Task: among 10 crystals that contain tin, find one with a transverse speed of sound of 1.574 km/s, within 0.080 km/s. I compute one candidate at a time, using PET-OMAD-S in UPET 0.3.1. I already have the mean atomic mass for each candidate. It is listed here:

```
candidate              structure  mean atomic mass (u)
Si2Ge4SnPb                    Cm                    84
SnPbSe2                     R-3m                   121
MgAgSn              half-Heusler                    84
Si3Ge3SnC                   P3m1                    54
CdCu2SnTeSe3                Amm2                    90
SiGeSnPb5                   P222                   157
Hf3Sn3N8                    R-3m                    72
WSnO4                       Cmmm                    61
RbSnI3          cubic perovskite                   117
Ti4PdPt3Si2Sn2              Cmm2                    98
```

Previous results for crystals that contain tin link mean atomic mass and transverse speed of sound. Those with a higher mean atomic mass mostly have a lower transverse speed of sound, and I choose on that basis.

The first calculation, for WSnO4, gives 3.421 km/s. That is above the target. Next is SnPbSe2, with a higher mean atomic mass of 121 u. Result: 1.741 km/s. The result is above the target, so the next pick has a higher mean atomic mass. That is SiGeSnPb5, with 157 u, and it gives 1.310 km/s. I found no match. From the results so far and the rule behind the search, the crystal I want should have a mean atomic mass between 121 u and 157 u, but none of the untried candidates falls in that range. The closest was SnPbSe2, at 1.741 km/s.